**Dependence of the density of CrFeO3 (R3c) on the biaxial strain in the (0001) plane and choice of a working point**

At which biaxial strain in the (0001) plane does the density of CrFeO3 (R3c) reach 5.30 g/cm³, within 0.01 g/cm³? This is answered by calculations with rigid-ion Morse in LAMMPS. Within this protocol, a run can be made at each of -1, 0, +1 and +2 %, and at no setting outside this list.

The first run, at 0 %, gives 5.35 g/cm³.

Because stretching a crystal usually lowers its density, a result that is too high tells us which side to search next. The protocol takes +1 % and obtains 5.30 g/cm³.

The deviation from the target is now within the tolerance. The search therefore ends after two runs.